**Selecting one of the crystals that contain calcium by its effective hole mass**

The problem is to find which of 17 crystals that contain calcium has an effective hole mass of 0.78 mₑ, within 0.07 mₑ. The effective hole mass is calculated with PBEsol in VASP, for one candidate at a time.

We begin from the values of band gap found in earlier calculations, which are given for each candidate in the table.

| candidate | band gap (eV) |
|---|---|
| CaZn2CdO4 (Amm2) | 0.80 |
| Ca2NiMoO6 (Fm-3m) | 0.54 |
| Ca3PbTe4 (Pm-3m) | 1.21 |
| NaCaSb (P4/nmm) | 0.93 |
| KCaLuH6 (P-6m2) | 1.83 |
| CaZn2As2 (P-3m1) | 0.44 |
| Ca8Bi3SbO2 (Amm2) | 0.76 |
| CaBe2As2 (P-3m1) | 0.56 |
| CaLi4Se2I2 (P4/mmm) | 2.32 |
| CaMgSi2P4 (I-4) | 1.00 |
| CaMgGe4O10 (P1) | 2.59 |
| BaCaHf2O6 (I-42m) | 4.08 |
| CaBr2 (Pnnm) | 4.50 |
| CaMgSe2 (P4/mmm) | 1.29 |
| Ca2MgO3 (P-3m1) | 3.92 |
| CaAgPO4 (Cmcm) | 1.89 |
| Sr2CaO3 (P-3m1) | 3.19 |

Among crystals that contain calcium, a larger band gap has mostly gone together with a larger effective hole mass in earlier results. We use this tendency to choose among the candidates.

We begin with CaBr2, for which the calculation gives 0.86 mₑ.

The result exceeds the target. We therefore turn to BaCaHf2O6, whose band gap is smaller at 4.08 eV, and obtain 1.23 mₑ.

For BaCaHf2O6, the value moved away from the target rather than toward it. The band gap is therefore not the only factor, and the search goes on. Since the value is too high, the next candidate should have a smaller band gap. We choose Sr2CaO3 (3.19 eV), which gives 0.81 mₑ.

This crystal is therefore the one sought, and the search ends here.